We look among 14 crystals that contain lanthanum for one with a band gap of 2.500 eV, within 0.100 eV. The band gap is calculated for one candidate at a time, with r2SCAN in the unnamed code. Below, each candidate appears with its known mean atomic mass.

| candidate | structure | mean atomic mass (u) |
|---|---|---|
| LaScO3 | cubic perovskite | 46.37 |
| KLaZnH6 | P3m1 | 27.72 |
| LaNbO4 | P-4m2 | 49.30 |
| LaCN | C2/m | 54.98 |
| LaSi | Pnma | 83.50 |
| LaIn | CsCl type | 126.86 |
| KLaHf2S6 | P4/mmm | 72.73 |
| LiLaTi2O6 | P4/mmm | 33.76 |
| LaNbInC | P6_3mc | 89.66 |
| LaCuO2 | R-3m | 58.61 |
| LaHS | P4/nmm | 57.33 |
| La2YO2 | I4/mmm | 79.74 |
| KSrLaTeO6 | F-43m | 48.92 |
| KLaH2 | P-3m1 | 45.01 |

Among crystals that contain lanthanum, those with a higher mean atomic mass mostly have a smaller band gap, according to earlier results. The search uses this trend.

For LaSi, the first candidate, the band gap is 0.000 eV. Since this is too low, a crystal with a lower mean atomic mass is taken next: LiLaTi2O6, with a mean atomic mass of 33.76 u, which gives 2.446 eV. This crystal is the one sought, and the search stops.